Selecting a crystal with a target formation energy from crystals with the half-Heusler structure

Which of 10 crystals with the half-Heusler structure reaches a formation energy of 0.955 eV/atom, within 0.060 eV/atom? To answer this, the formation energy is calculated with MACE-MPA-0 in MACE, one candidate after another.

Earlier calculations have already provided the volume per atom for every candidate, and these values are collected below.

| candidate | volume per atom (Å³) |
|---|---|
| InNiSb | 20.88 |
| CeTeO | 26.26 |
| TiTaSi | 18.35 |
| TiNiGe | 15.15 |
| ZrNiGe | 17.08 |
| NiIrSi | 14.32 |
| NiReSb | 16.90 |
| TbNiSb | 21.64 |
| TiFeP | 13.74 |
| NiGeC | 11.61 |

For crystals with the half-Heusler structure, earlier results indicate that a larger volume per atom mostly comes with a lower formation energy. This relation is used to direct the search.

The first crystal calculated is TiTaSi, which gives 0.529 eV/atom.

With the value too low, the next choice is TiNiGe, which has a smaller volume per atom of 15.15 Å³ and gives -0.628 eV/atom.

With TiNiGe, the result moves away from the target rather than towards it, indicating that the volume per atom is not the whole story. The search continues with the remaining candidates. Because the value is below the target, NiGeC is tried next, since its volume per atom of 11.61 Å³ is smaller. It returns 0.927 eV/atom.

This crystal thus meets the target of 0.955 eV/atom, which concludes the search.